# A target Debye temperature among crystals that contain tellurium

To find which of 11 crystals that contain tellurium reaches a Debye temperature of 144 K within 4 K, calculations with PBEsol in VASP 6.6.1 are made candidate by candidate. The table below lists the mean atomic mass, already known, for each candidate.

| candidate | mean atomic mass (u) |
|---|---|
| Pb5Te4Se (R-3m) | 163 |
| MgCd3TeSe3 (P3m1) | 91 |
| LiGa2AgTe4 (I-4) | 96 |
| Li2Ga2TeSe3 (C2) | 65 |
| SrCa2Te3 (P-3m1) | 92 |
| NaAuTe (P6_3/mmc) | 116 |
| Cd4TeSe3 (Pmm2) | 102 |
| Hg4TeS3 (P-4m2) | 128 |
| Mg4TeSeS2 (P3m1) | 46 |
| CaTe (rock salt) | 84 |
| InAgTeSe (Pmm2) | 107 |

Since earlier results for crystals that contain tellurium show a higher mean atomic mass mostly going with a lower Debye temperature, the candidates are chosen accordingly. The search starts with Mg4TeSeS2, which gives 253 K. Too high a result calls for a higher mean atomic mass, and Hg4TeS3, with 128 u, gives 145 K. Since this is within the tolerance of the target value, this crystal is the one that was looked for, found after two runs.